### Finding a target lattice parameter a among crystals with the rock-salt structure

Among 10 crystals with the rock-salt structure, the search looks for one with a lattice parameter a of 5.40 Å (within 0.05 Å). Each candidate is calculated separately with r2SCAN+rVV10 in VASP 6.6.1.

The table below lists the mean atomic mass of each candidate, which was known before the search began.

| candidate | mean atomic mass (u) |
|---|---|
| KF | 29.05 |
| TaN | 97.48 |
| LiF | 12.97 |
| BaTe | 132.47 |
| BaO | 76.66 |
| NbC | 52.46 |
| InPd | 110.62 |
| CdSe | 95.69 |
| NaF | 20.99 |
| NdN | 79.12 |

Among crystals with the rock-salt structure, earlier results suggest that a higher mean atomic mass mostly goes with a larger lattice parameter a. The search uses this to choose the next candidate. TaN is calculated first, with a result of 4.40 Å. That is below the target. The next candidate therefore has a higher mean atomic mass: BaTe, at 132.47 u, which gives 7.05 Å. A linear estimate from the last two results places the target near a mean atomic mass of 110.68 u. The closest remaining candidate is InPd, at 110.62 u. It gives 5.42 Å. With this result the search is complete. It took three runs in total.